Exercise: adjusting the strain along [001] under uniaxial stress to set the density of Ta2WMo2 (Fmmm)

For Ta2WMo2 (Fmmm), which strain along [001] under uniaxial stress gives a density of 15.136 g/cm³, to within 0.008 g/cm³? Calculations with PBEsol, run in VASP 6.6.1, will tell us. The set of available settings is limited to -1.6, -0.8, 0, +0.8 and +1.6 %.

At 0 %, the first calculation gives 15.098 g/cm³. The value so far is too low. Since stretching a crystal usually lowers its density, the next setting should be -0.8 %, which gives 15.136 g/cm³. As this falls within the tolerance, we stop the search, having made two runs in total.